**Finding the strain along [100] under uniaxial stress at which V2MoO8 (Cmm2) reaches a target uniaxial stress**

At which strain along [100] under uniaxial stress does the uniaxial stress of V2MoO8 (Cmm2) reach 3.560 GPa, within 0.300 GPa? Runs with PBEsol in GPAW answer this. Runs are restricted to -1.5, -0.75, +0.75 and +1.5 %, and the search is confined to these settings.

The search begins at +0.75 %, with a result of 1.680 GPa.

It is known that more stretching needs more tensile stress. Because the current value is too low, the next run used +1.5 % and obtained 3.428 GPa.

Since the result is within the tolerance, the search ends.